The lattice parameter c of ZrNCl (R-3m) is to be brought to 27.5555 Å, within 0.0700 Å. The required pressure is found by runs with optB88-vdW, done in CP2K 2026.2. Calculations can be carried out at 0, 1.5, 3, 4.5 and 6 GPa, and at no other settings.

At 3 GPa, a first value of 26.6170 Å is obtained. The present value is too low. The side to search is set by a known relation: pressure usually shortens the lattice parameters. Accordingly 0 GPa is used. It yields 27.5588 Å. The tolerance is met, so no further runs are needed. If the runs are interpolated, 27.5555 Å is reached at about 0.01 GPa.